### Identifying a crystal with a specified density of states near the Fermi level among crystals that contain hafnium

The question is which of 12 crystals that contain hafnium has a density of states near the Fermi level within 0.030 states/eV per atom of 0.458 states/eV per atom. r2SCAN+rVV10 calculations in VASP 6.6.1 are done for one candidate at a time. The calculations used crystal structures relaxed with LDA.

For all candidates the mean atomic mass is known in advance. The values are:

```
candidate	structure	mean atomic mass (u)
Zr4HfCN4	R-3m	61.1
Hf4W3	Imm2	180.8
Hf2NbCr2N5	R3m	62.4
HfNbCN	R3m	74.4
HfTiN2	P4/mmm	63.6
Hf2Cu	I4/mmm	140.2
HfTiSiGe	Pm	81.8
HfTiW2Si4	Pmm2	88.3
Hf2Nb3N5	P-6m2	70.6
HfTa2Fe	P4/mmm	149.1
Hf4Nb3	Imm2	141.8
Hf3V2CN4	R-3m	70.5
```

Earlier results for crystals that contain hafnium show that those with a higher mean atomic mass mostly have a higher density of states near the Fermi level. This was used to guide the choice.

Hf4Nb3 is calculated first. Its density of states near the Fermi level is 1.225 states/eV per atom. The value exceeds the target. Next is Hf2NbCr2N5, whose mean atomic mass is lower, at 62.4 u. The result is 0.290 states/eV per atom. A straight line through the last two results puts the target at a mean atomic mass of about 76.7 u. Of the candidates left, HfNbCN comes nearest, with 74.4 u, and it gives 0.310 states/eV per atom. Because the result is too low, HfTiW2Si4 is calculated next, as its mean atomic mass of 88.3 u is higher. It gives 0.374 states/eV per atom. Since the value is too low, the next candidate should have a higher mean atomic mass. Hf2Cu (140.2 u) is chosen and gives 0.450 states/eV per atom. The result matches the target of 0.458 states/eV per atom, so this is the crystal sought. The search took five runs.